One candidate at a time, PBE runs in PySCF look for a crystal among 10 sheets that contain tin with an electron affinity of 4.48 eV, within 0.06 eV. From earlier calculations, the candidates have the following band gaps:

| candidate | band gap (eV) |
|---|---|
| ZrHfSn4S12 | 0.964 |
| Zr2PtSnS8 | 0.954 |
| SnPS3 | 1.534 |
| CdSnCl4 | 3.032 |
| SnPbCl4 | 2.441 |
| GeSnBrN | 0.882 |
| CdSn2PbCl8 | 2.732 |
| Sn2SeS | 1.054 |
| Ge3SnBr2N2 | 0.838 |
| Sn2BrN | 0.707 |

Among sheets that contain tin, those whose band gap is larger have mostly shown a smaller electron affinity in earlier results. The search uses this as a guide. Starting with CdSnCl4, the calculated electron affinity is 3.92 eV. The result is too low. Next comes SnPbCl4, whose band gap is smaller (2.441 eV). It gives 4.50 eV. This is the crystal that was wanted, and the search ends.